We looked for the pressure that brings the density of AlH3 (R-3c) to 1.75 g/cm³ (tolerance 0.01 g/cm³), calculating with LDA in VASP. Only 0, 1.5, 3, 4.5 and 6 GPa can be used as settings for the runs.

The first run, at 0 GPa, gives 1.60 g/cm³. At this stage the value is too low. Given that pressure raises the density, the next setting is 3 GPa, at 1.71 g/cm³.

Drawing a straight line through the last two results suggests about 4.1 GPa. The nearest setting we can use is 4.5 GPa, giving 1.75 g/cm³. That falls within the tolerance, which ends the search after three runs.